The aim is to find the pressure that brings the shortest interatomic distance of MgTe (wurtzite) to 2.60 Å, to within 0.01 Å. Calculations use LDA in the unnamed plane-wave code. The available settings are -2, 0, 9, 15, 22.5 and 30 GPa, and runs are limited to these.

The first run, at -2 GPa, gives 2.81 Å.

The value so far is too high. Since pressure usually brings the atoms closer together, the next run uses 15 GPa, which gives 2.58 Å.

The target lies between the results at -2 GPa and 15 GPa, so the next run is at 9 GPa. It gives 2.61 Å.

This lies within the tolerance of the target, so the search ends after three runs.